We are looking among 11 crystals that contain vanadium for one with a transverse speed of sound of 4.60 km/s, give or take 0.10 km/s. Candidates are calculated one by one with SevenNet-l3i5 in SevenNet.

Here is the known mean atomic mass for every candidate.

```
candidate,structure,mean atomic mass (u)
TaNbVC3,I4mm,60
VWGe,I4mm,102
V6AlP,Pm-3,45
TaVC2,P4/mmm,64
TiVO4,I4_1md,27
TiVC2,Fd-3m,31
VNiSb,half-Heusler,77
TiV3O8,C2/m,27
VNiAs,half-Heusler,62
Nb2VB6,R-3m,34
VAl3N,Pm-3m,29
```

Among crystals that contain vanadium, those with a higher mean atomic mass mostly have a lower transverse speed of sound, judging by earlier results. That shapes which candidate we try.

Starting with VAl3N, we get a transverse speed of sound of 2.79 km/s.

We fell short, so the next pick has a lower mean atomic mass. That is TiVO4, with 27 u, giving 4.61 km/s.

That matches the target of 4.60 km/s, and the search ends with this crystal.